The aim is a density of 7.948 g/cm³ for WMoTe2S2 (P3m1), within 0.030 g/cm³, and the biaxial strain in the (0001) plane needed for it is determined by calculation (PBE+D3(BJ), the unnamed code). Runs are possible at 0, +1.5, +3 and +4.5 % and at no other settings.

A first run was made at +4.5 %, giving 7.584 g/cm³. It is known that stretching a crystal usually lowers its density. As the current value is too low, +1.5 % is chosen for the next run, and a value of 7.951 g/cm³ is obtained. The tolerance is met, so the search is ended here. From interpolation between the runs, exactly 7.948 g/cm³ is estimated to occur at about +1.52 %.